Calculations with LAK in VASP serve to find the strain along [0001] under uniaxial stress that brings the minimum direct gap of Zn5CdS6 (R3m) to 2.518 eV, to within 0.010 eV. The calculations rest on structures relaxed earlier with PBEsol. Calculations are available only at -1, 0, +1 and +2 %, so the answer must be chosen from these settings.

The search begins at +1 % with a value of 2.594 eV. With the value above the target and no slope available from one run, a second run is made at +2 %, giving 2.518 eV. The target of 2.518 eV is thereby reached within the tolerance, after two runs in total.